Crystals of space group I-4 with a chosen formation energy

Among 14 crystals of space group I-4, one is wanted with a formation energy of −2.209 eV/atom, give or take 0.050 eV/atom. The formation energy comes from PW91 calculations in SIESTA 5.4.2, run for one candidate at a time. The mean nearest-neighbour distance of each candidate comes from earlier calculations and is collected in the following table.

```
candidate   mean nearest-neighbour distance (Å)
Ga2CdSe4                                  2.502
Cu2ZnSnS4                                 2.345
AlIn4Sb5                                  2.795
Ag2ReTcO8                                 1.884
Cu2ZnSnSe4                                2.471
AlGaAg2Te4                                2.711
ZnGa2Se4                                  2.475
Si5GeN8                                   1.766
AlGaIn2N4                                 1.996
AlIn4As5                                  2.591
CaGa2Se4                                  2.526
LiMnPO4                                   1.704
Ga2HgSe4                                  2.503
AlIn2SbN4                                 2.058
```

Earlier results for crystals of space group I-4 show that those with a larger mean nearest-neighbour distance mostly have a higher formation energy, which helps guide the choice.

The first crystal calculated is Cu2ZnSnS4. Its formation energy is −0.531 eV/atom. To bring the value down, a crystal with a smaller mean nearest-neighbour distance is needed. LiMnPO4, with a mean nearest-neighbour distance of 1.704 Å, gives −2.183 eV/atom. That matches −2.209 eV/atom within the tolerance, so this crystal is the one sought, found after two runs.